Search for a target Young's modulus among crystals of space group R3m

Which of 11 crystals of space group R3m has a Young's modulus of 60.11 GPa, within 4.00 GPa? The Young's modulus is calculated for one candidate at a time with PET-OMAD-S in UPET. From earlier calculations, the candidates have the following volumes per atom.

\begin{tabular}{lr}
\hline
candidate & volume per atom (Å³) \\
\hline
Al2Ga3Sb4As & 27.6 \\
ZnSnAsP & 23.6 \\
Zr3HfWC5 & 12.0 \\
ZnCd4Te5 & 33.0 \\
Al4As2PN & 18.9 \\
AlCdPS & 22.2 \\
AlIn4Sb4As & 32.2 \\
HfTaC2 & 14.7 \\
Nb2Cd3SbP3 & 22.8 \\
Al2Ga5Sb3As4 & 25.3 \\
GeTe & 26.1 \\
\hline
\end{tabular}

The choice is guided by earlier results for crystals of space group R3m, in which the Young's modulus is mostly lower where the volume per atom is larger.

1. GeTe is taken first and gives 67.17 GPa.
2. The value is too high. Al2Ga3Sb4As is calculated next, because its volume per atom of 27.6 Å³ is larger. The result is 71.04 GPa.
3. With Al2Ga3Sb4As the result moved away from the target, so volume per atom is an imperfect guide. To lower the result, AlIn4Sb4As, with a larger volume per atom of 32.2 Å³, is calculated next: 59.99 GPa.

It is thus the crystal sought, found after three runs.